**Screening ruthenium-doped crystals that contain iridium for a given substitution energy**

This section searches 13 ruthenium-doped crystals that contain iridium for a crystal with a substitution energy of 0.866 eV, allowing a deviation of 0.060 eV. Calculations with PET-OMat-S in UPET are carried out for one candidate after another.

From earlier calculations, the distance to the site's neighbours is known for every candidate. The values are shown below.

| candidate | crystal structure | defect | mean distance to neighbours (Å) |
|---|---|---|---|
| Zr2AuIrSn2 | R3m | Ru-doped, cell of 24 atoms | 2.73 |
| IrO2 | P4_2/mnm | Ru-doped, cell of 24 atoms | 1.99 |
| Ir3W | P6_3/mmc | Ru-doped, cell of 24 atoms | 2.74 |
| Ba2CaIrO6 | Fm-3m | Ru-doped, cell of 40 atoms | 1.94 |
| PdIrGe | P4/nmm | Ru-doped, cell of 24 atoms | 2.76 |
| ThGaIr | P-62m | Ru-doped, cell of 27 atoms | 2.93 |
| TaIrSi | Pnma | Ru-doped, cell of 24 atoms | 2.40 |
| PaIr3 | P4/mmm | Ru-doped, +2.4% biaxial strain in the (001) plane, cell of 32 atoms | 2.90 |
| Mn2CoIrGe2 | P-6m2 | Ru-doped, cell of 36 atoms | 2.65 |
| BaIn9Ir2 | P6/mmm | Ru-doped, cell of 24 atoms | 2.81 |
| Zn11Ir2 | I-43m | Ru-doped, cell of 26 atoms | 2.67 |
| CrIr3 | Cu3Au type | Ru-doped, cell of 32 atoms | 2.69 |
| SrIr2 | cubic Laves | Ru-doped, cell of 24 atoms | 2.73 |

Earlier results for ruthenium-doped crystals that contain iridium indicate that the distance to the site's neighbours and the substitution energy mostly rise together. Candidates with a larger distance to the site's neighbours are therefore expected to have a higher substitution energy. The first calculation is made for Ru-doped PaIr3 and yields 0.586 eV. This is too low, so the next candidate should have a larger distance to the site's neighbours: Ru-doped ThGaIr, with 2.93 Å. It gives 0.892 eV. This is close enough to the target of 0.866 eV, and the search among the crystals ends here.